Target: a volume per atom of 27.09 Å³, within 0.70 Å³. The candidates are 8 crystals of two elements. Their volume per atom is calculated one by one with OLYP+D3(BJ) in GPAW 26.7.0. Known values of the mean atomic mass for the candidates are these.

```
candidate  structure  mean atomic mass (u)
MgB2          P6/mmm                    15
GaAs        wurtzite                    72
SiC           P6_3mc                    20
InAs        wurtzite                    95
TiO2        P4_2/mnm                    27
CdSe        wurtzite                    96
CuO           P4/nmm                    40
SnS2       CdI2 type                    61
```

Among crystals of two elements, a higher mean atomic mass mostly goes with a larger volume per atom. Earlier results show this. The choice of candidate follows from it.

The first candidate is SiC. Its volume per atom comes out at 9.78 Å³.

Too low. The next pick is InAs, whose mean atomic mass is higher, at 95 u. The result is 27.03 Å³.

That is the crystal looked for. No further candidates are needed.